Task: find the biaxial strain in the (001) plane at which the minimum direct gap of Ge8Se7S (Pm) reached 1.400 eV, within 0.020 eV. Calculations were run with LAK in VASP 6.6.1. Geometry: relaxed with rev-vdW-DF2 prior to the calculations recorded here. The runs were limited to -3, -1.5, 0, +1.5 and +3 %. No other settings were possible.

Run 1 was made at 0 % and gave 1.088 eV. Too low. With only one point the direction was not known, so a second run followed at +1.5 %, giving 1.411 eV. The search ended here, since the result was inside the tolerance. Total: two runs.